**Which of the single layers that contain sulfur reaches a target electron affinity**

We search 13 single layers that contain sulfur for one with an electron affinity of 6.55 eV within 0.08 eV, calculating the electron affinity with rev-vdW-DF2 in CP2K for one candidate at a time. The table below lists the band gap of each candidate from earlier calculations.

| candidate | band gap (eV) |
|---|---|
| TiS3 | 0.31 |
| HfS3 | 1.18 |
| NbS2Cl2 | 1.61 |
| MgAl2S4 | 2.08 |
| HfSnS4 | 0.21 |
| ZrHf3Se5S3 | 0.54 |
| WMoTe3S | 1.00 |
| ZnAl2S4 | 1.55 |
| HfPtS4 | 0.82 |
| ZrHf3SeS7 | 0.97 |
| ZrSeS | 0.67 |
| ZrS3 | 1.18 |
| GeSnS4 | 1.12 |

The choice follows a trend from earlier results for single layers that contain sulfur: those with a larger band gap mostly show a smaller electron affinity.

The first candidate, NbS2Cl2, gives 4.24 eV. This is too low, so we turn to a crystal with a smaller band gap: TiS3, with 0.31 eV, gives 5.29 eV. To bring the value up, we select HfSnS4, whose band gap of 0.21 eV is smaller, and obtain 6.55 eV. This crystal meets the requirement, and no further candidates need checking.